### Crystals of three elements: search for a crystal with the required c-axis phonon-limited resistivity at 300 K

This record covers a search among 9 crystals of three elements for a c-axis phonon-limited resistivity at 300 K of 27.4 μΩ cm within 0.8 μΩ cm. The c-axis phonon-limited resistivity at 300 K of each candidate was calculated individually, using r2SCAN in the unnamed code. Previously calculated Drude plasma energies of the candidates are listed below.

```
candidate  structure  Drude plasma energy (eV)
TaNbGe          P3m1                       4.5
Ta2CuW        P4/mmm                       4.8
ZrWC2          P-6m2                       3.4
AlGaRu2       P4/mmm                       7.4
Al3CuRu2      P4/mmm                       5.2
ScHfN2          R-3m                       6.8
Zr2PC          P-3m1                       3.5
HfTa2C3        P-3m1                       6.2
Al2Cu3Ag        P3m1                       7.4
```

Previous results for crystals of three elements had shown that a higher Drude plasma energy was mostly accompanied by a lower c-axis phonon-limited resistivity at 300 K, and the next pick was based on this. Run one was done for HfTa2C3 and gave 21.1 μΩ cm. With the result too low, the search moved to a lower Drude plasma energy: Al3CuRu2 (5.2 eV), which gave 12.3 μΩ cm. The rule of thumb failed for Al3CuRu2, whose result moved further from the target. The Drude plasma energy was clearly not the only influence, and the search proceeded. With the result too low, the search moved to a lower Drude plasma energy: TaNbGe (4.5 eV), which gave 27.0 μΩ cm. This crystal satisfied the criterion, and the search was closed.